Using PET-MAD-S 1.6 in UPET 0.3.1, we calculate the lattice parameter a of 10 crystals of space group Fmm2 that contain nitrogen one by one until a value of 7.33 Å, within 0.07 Å, is found. As a guide, the following table lists the known mean atomic mass of each candidate.

| candidate | mean atomic mass (u) |
|---|---|
| Al2GaBN4 | 23.82 |
| TaNb7N8 | 58.96 |
| K2Na2Pb2P3N | 64.55 |
| Ta2W2CN3 | 97.95 |
| Zr4TaNbMo2N8 | 58.92 |
| Sc6GaInN8 | 35.40 |
| Ta4C3N | 96.73 |
| WMo3N4 | 65.96 |
| Ta2W2C3N | 97.45 |
| W8SiCN6 | 99.68 |

Earlier results for crystals of space group Fmm2 that contain nitrogen show that those with a higher mean atomic mass mostly have a smaller lattice parameter a. We use this to guide the choice among the candidates.

1. Our first calculation is for WMo3N4, and the result is 5.71 Å.
2. Since the value is too low, we choose Sc6GaInN8, which has a lower mean atomic mass of 35.40 u. The calculation yields 7.34 Å.

Since the result falls within the tolerance, the search ends with this crystal.